Step by step: choosing the biaxial strain in the (0001) plane for a wanted maximum zone-centre phonon frequency without LO shift in ZnHgSeS (P3m1)

Here we want to know what biaxial strain in the (0001) plane brings the maximum zone-centre phonon frequency without LO shift of ZnHgSeS (P3m1) to 428.17 cm⁻¹, within a tolerance of 0.80 cm⁻¹. Each step is a calculation with Stillinger-Weber using LAMMPS 22 Jul 2025. Keep in mind that runs can only be done at the following settings: -0.8, 0, +0.8 and +1.6 %.

As a first run, we take 0 %. This gives 423.20 cm⁻¹. The value is too low. To learn which way to move, we need a second point, so we run at +1.6 % and get 412.62 cm⁻¹. A straight line through the last two runs reaches the target at about -0.75 %. The nearest available setting is -0.8 %, which gives 427.99 cm⁻¹. This result is close enough to the target of 428.17 cm⁻¹, and the search stops here after three runs.

To keep track of what we did, the next table gathers each run in the order it was made.

```json
[
  {"strain (%)": 0, "max. phonon at Γ, no LO shift (cm⁻¹)": 423.20},
  {"strain (%)": 1.6, "max. phonon at Γ, no LO shift (cm⁻¹)": 412.62},
  {"strain (%)": -0.8, "max. phonon at Γ, no LO shift (cm⁻¹)": 427.99}
]
```